Finding the strain along [110] under uniaxial stress that gives Na2Te (antifluorite) a chosen volume per atom

This section searches for the strain along [110] under uniaxial stress that brings the volume per atom of Na2Te (antifluorite) to 32.085 Å³, to within 0.030 Å³, using SCAN calculations in VASP. For this question the available settings are -1.6, -0.8, 0, +0.8 and +1.6 %. No other values can be computed.

A first run is made at 0 %. It gives 31.856 Å³.

Here the value is too low, and stretching a crystal usually gives it more volume. This points to +0.8 % as the next setting, which yields 31.976 Å³.

Following a straight line through the last two runs, the target lies near +1.53 %. The next run uses +1.6 %, the nearest setting, and gives 32.105 Å³.

This is close enough to the target to fall within the tolerance, and the search finishes with three runs.